In this exercise, the biaxial strain in the (001) plane is varied until the density of AlGa (C2/m) lies within 0.01 g/cm³ of 4.62 g/cm³. The density is calculated with PBEsol in GPAW. Runs can only be set up at the following settings: 0, +1, +2 and +3 %.

A first calculation at 0 % yields 4.74 g/cm³. So far the result is too high, and it is known that stretching a crystal usually lowers its density. The search therefore continues with +2 % and obtains 4.62 g/cm³. That is close enough to 4.62 g/cm³ to lie within the tolerance, so the search stops after two runs.